The aim is to find, among 10 films that contain aluminium, a crystal with a band gap of 2.06 eV, accepted within 0.06 eV. Each candidate is calculated separately with PBEsol, using VASP.

The following table gives the mean nearest-neighbour distance of the candidates, as obtained in earlier calculations.

\begin{tabular}{lrrr}
\hline
candidate & crystal structure & film & mean nearest-neighbour distance (Å) \\
\hline
Al3Ag(001) & C2/m & 9.6 Å & 2.72 \\
AlN(110) & rock salt & 5.7 Å & 1.91 \\
InAlN2(100) & Pmn2\_1 & 8.2 Å & 1.91 \\
Sc2Al3Ga5N10(11-20) & – & 8 Å, Sc at the surface & 1.90 \\
AlGaInP3(010) & Cm & 5.9 Å & 2.37 \\
AlGaIn4N6(010) & Cm & 10.2 Å & 1.98 \\
MgAl2AgAu2(10-10) & P-3m1 & 7.8 Å & 2.61 \\
AlGaSbP(11-20) & P3m1 & 4.1 Å & 2.38 \\
Al2InPN2(11-20) & P3m1 & 6.9 Å & 1.97 \\
Al5Sb2P3(100) & I-4m2 & 8.1 Å & 2.41 \\
\hline
\end{tabular}

Earlier results for films that contain aluminium show that those with a larger mean nearest-neighbour distance mostly have a smaller band gap. The next candidate is chosen with this in mind.

The search begins with AlGaInP3(010), which gives 0.50 eV. The result is below the target. The search therefore moves to a crystal with a smaller mean nearest-neighbour distance, Sc2Al3Ga5N10(11-20) (1.90 Å), which gives 2.10 eV. Sc2Al3Ga5N10(11-20) meets the target with 2.10 eV, after two runs.